Searching crystals of space group Amm2 for a target bulk modulus

Among 10 crystals of space group Amm2, I look for a bulk modulus of 59.0 GPa within 10.0 GPa. Each candidate is calculated in turn with PBEsol in the unnamed code. I start from the volume per atom values of the candidates, known from earlier calculations and collected in the following table.

```
candidate   volume per atom (Å³)
VW2CN2                      9.62
Si5Pb3                     26.45
NbGaPb2O6                  12.70
TaNbVN3                     9.94
NiPdSi                     12.52
Al2In2BiP3                 25.38
Ta2NbN3                    10.64
TaW2CN2                    10.35
Ta2VCN2                    10.90
NbW2CN2                    10.36
```

For crystals of space group Amm2, earlier results indicate that the bulk modulus is mostly lower where the volume per atom is larger. This guides my choice. I begin with NiPdSi and find a bulk modulus of 188.3 GPa. The value lies above the target, so I select NbGaPb2O6, with a larger volume per atom of 12.70 Å³. I find 126.6 GPa. Since the value is too high, the next candidate should have a larger volume per atom. I take Al2In2BiP3 (25.38 Å³), which yields 62.2 GPa. This crystal matches the target of 59.0 GPa within the tolerance, so it is the one I was looking for. The search took three runs.